### Screening crystals that contain tin by maximum zone-centre phonon frequency without LO shift

Which of these 12 crystals that contain tin has a maximum zone-centre phonon frequency without LO shift of 808.5 cm⁻¹, to within 20.0 cm⁻¹? We find out by calculating candidates one after another with SevenNet-l3i5+D3(BJ) in SevenNet. Earlier calculations give the following volume per atom for each candidate.

```
candidate   structure  volume per atom (Å³)
NaScSn2O6      P4/mmm                 12.76
HfSnSe3S         P3m1                 24.55
SiSnS4          P-4m2                 23.09
ZnSnO2           Pmm2                 16.63
Si4SnC5           R3m                 11.38
Cd3Sn3Se5S       P3m1                 31.81
NaSn2BiO6      P4/mmm                 13.27
NaYSn2O6       P4/mmm                 13.01
ZnAl2SnO6       P-3m1                 11.17
Ca2TiSnO6      P4/mmm                 12.36
NaLaSn2O6      P4/mmm                 13.37
HfSnSe2S2        P3m1                 23.57
```

For crystals that contain tin, earlier results point to a trend: as the volume per atom goes up, the maximum zone-centre phonon frequency without LO shift mostly goes down. So a larger volume per atom suggests a lower maximum zone-centre phonon frequency without LO shift, and we pick accordingly.

Our first run is on NaLaSn2O6, which gives 756.2 cm⁻¹. Below target, so on to Ca2TiSnO6, where the volume per atom is smaller (12.36 Å³). It gives 813.8 cm⁻¹. This crystal fits the requirement, which wraps up the search after two runs.